Among 10 films with (10-10) faces, we search for a surface energy of 0.82 J/m², with a tolerance of 0.08 J/m². The surface energy is calculated for one candidate after another, with PBE in CP2K 2026.2. Earlier calculations give the mean nearest-neighbour distance for each candidate. They are listed in the table below.

| candidate | crystal structure | film | mean nearest-neighbour distance (Å) |
|---|---|---|---|
| InAgO2(10-10) | R-3m | 3.9 Å | 2.0648 |
| AlNi(10-10) | R-3m | 6.3 Å | 2.4351 |
| YSc2N3(10-10) | P-3m1 | 5.6 Å | 2.0332 |
| PtPb(10-10) | NiAs type | 7.6 Å | 2.8081 |
| HgSe(10-10) | P3_221 | 8.7 Å | 2.5401 |
| WN(10-10) | wurtzite | 5.0 Å | 1.9094 |
| TaN(10-10) | P-62m | 7.5 Å | 2.0840 |
| GaN(10-10) | wurtzite | 8.4 Å | 1.9004 |
| ZrTi2(10-10) | P6/mmm | 4.0 Å | 2.6976 |
| AlN(10-10) | wurtzite | 16.3 Å | 1.8631 |

For films with (10-10) faces, earlier results show that the mean nearest-neighbour distance and the surface energy mostly move in opposite ways. So a larger mean nearest-neighbour distance points to a lower surface energy. I chose candidates with this in mind.

For AlN(10-10), the first candidate, we get 2.19 J/m².

Since the result is too high, we look for a larger mean nearest-neighbour distance. HgSe(10-10) has 2.5401 Å. Its result is 0.38 J/m².

The last two results give a linear estimate of about 2.3755 Å for the mean nearest-neighbour distance. Among those left, AlNi(10-10) is nearest, at 2.4351 Å. It gives 1.44 J/m².

At this point no candidate is left to try in the expected range. The search rule and the earlier results put the mean nearest-neighbour distance of the wanted crystal between 2.4351 Å and 2.5401 Å. The closest we found was HgSe(10-10), at 0.38 J/m². The search ends without a crystal that fits.